Using VASP 6.6.1 with MS2, we calculate the minimum direct gap of one candidate at a time until one of the 12 crystals of space group C2/m that contain oxygen comes within 0.100 eV of 2.394 eV. The structures used here had already been relaxed with another method, r2SCAN.

The table below lists the mean atomic mass of each candidate, which is already known.

| candidate | mean atomic mass (u) |
|---|---|
| Y2Hf2O7 | 59 |
| WPb2O5 | 85 |
| Pb2SO5 | 66 |
| MoPb2O5 | 74 |
| Zn2As2O7 | 36 |
| Hf2N2O | 80 |
| Y2Ge2O7 | 40 |
| Al2O3 | 20 |
| ZrHf2TiO8 | 52 |
| Y2Si2O7 | 31 |
| ZrHf2GeO8 | 54 |
| Y2Ti2O7 | 35 |

Earlier results for crystals of space group C2/m that contain oxygen suggest a trend: a higher mean atomic mass usually comes with a smaller minimum direct gap. The choice of candidates follows this trend.

We start with ZrHf2GeO8. Its minimum direct gap is 2.695 eV. The result is above the target, so the next candidate should have a higher mean atomic mass. We take Y2Hf2O7, whose mean atomic mass is 59 u, and get 4.765 eV. The result for Y2Hf2O7 moved away from the target, against the rule of thumb. So mean atomic mass is not all that counts, and we carry on with the search. To bring the result down, we pick a crystal with a higher mean atomic mass, namely Hf2N2O at 80 u. The calculation gives 2.459 eV. That is within the tolerance, so this crystal is the one we wanted.